This search covers 14 crystals that contain carbon. The aim is a longitudinal speed of sound of 8.983 km/s, with a tolerance of 0.300 km/s, and the longitudinal speed of sound is computed with PBE in VASP 6.6.1 for one candidate at a time.

We start from the volume per atom of each candidate, which earlier calculations provide:

| candidate | volume per atom (Å³) |
|---|---|
| SiC3 (P-4m2) | 8.076 |
| GeC7 (P-43m) | 7.218 |
| Ti4C3N (Pm-3m) | 10.012 |
| ZrRu3C (Pm-3m) | 13.684 |
| SiC (rock salt) | 8.357 |
| Mg2C2S3O3 (C2) | 18.550 |
| TiWC2 (P4/mmm) | 10.258 |
| HfTa2C3 (I4/mmm) | 11.611 |
| Si5SnC6 (Cm) | 11.336 |
| NbC (zinc blende) | 14.145 |
| Ta2VC3 (P-3m1) | 10.540 |
| SnC3 (P-4m2) | 10.406 |
| Si5GeSnC5 (R3) | 12.878 |
| Ca4TeCI2 (C2/m) | 30.126 |

We let earlier results guide the search. For crystals that contain carbon, those with a larger volume per atom have mostly shown a lower longitudinal speed of sound.

1. We started with ZrRu3C, which gives 6.937 km/s.
2. This falls short of the target. A candidate with a smaller volume per atom is needed, and Ti4C3N, with a volume per atom of 10.012 Å³, gives 10.170 km/s.
3. A linear estimate from the two most recent results gives a volume per atom of about 11.360 Å³. The nearest remaining crystal is Si5SnC6, with 11.336 Å³, and it gives 10.057 km/s.
4. The target lies lower, so we went to a crystal with a larger volume per atom: Si5GeSnC5, at 12.878 Å³, which gives 8.806 km/s.

That matches the target of 8.983 km/s within the tolerance, and the search ends after four runs.